Which share of Si replaced by Ge gives Si (diamond) a mean nearest-neighbour distance of 2.455 Å? We accept results within 0.005 Å. The calculations use UPET with PET-OMAD-S. Only a fixed set of settings can be used. These are 0, 25, 50, 87.5 and 100 %.

At 25 %, the first run gives 2.366 Å. The result is too low, and one run cannot tell us which way to move. At 0 % we get 2.353 Å. The direction was wrong. We turn around and try 50 %. It gives 2.397 Å. We moved the right way but not far enough. At 100 % we get 2.456 Å. It is within the tolerance. So four runs were enough to reach the target.